Which crystal, of 13 crystals of three elements, reaches a minimum direct gap of 2.14 eV, within 0.10 eV? Candidates are calculated singly with HSE06@PBE in GPAW. Atomic positions and cells were first relaxed with LDA.

The table lists the known mean atomic mass for each candidate.

```
candidate	structure	mean atomic mass (u)
CdPbSe2	P3m1	119.39
GaAlSb2	Cm	85.06
CdHg5Te6	C2	156.75
WTeO6	P4mm	50.93
BaCa2Bi2	P-3m1	127.09
HfPbO3	cubic perovskite	86.74
Lu2CdS4	spinel	84.37
Rb3ICl2	P-6m2	75.70
HfSi3O8	P3m1	32.56
TaAlO4	I-4m2	45.32
CaZnO2	P-4m2	34.36
SiSn3C4	P-43m	54.03
CsPbBr3	Pnma	115.96
```

In earlier results for crystals of three elements, mean atomic mass and minimum direct gap mostly move in opposite directions. A candidate with a higher mean atomic mass is therefore expected to have a smaller minimum direct gap. First: CsPbBr3. Result: 3.68 eV. That is too high, so the next candidate has a higher mean atomic mass: BaCa2Bi2, at 127.09 u. It gives 1.91 eV. A linear estimate from the last two results gives a mean atomic mass of about 125.64 u. The closest remaining candidate is CdPbSe2, with 119.39 u. It gives 2.24 eV. This is the crystal that was looked for, so the search ends.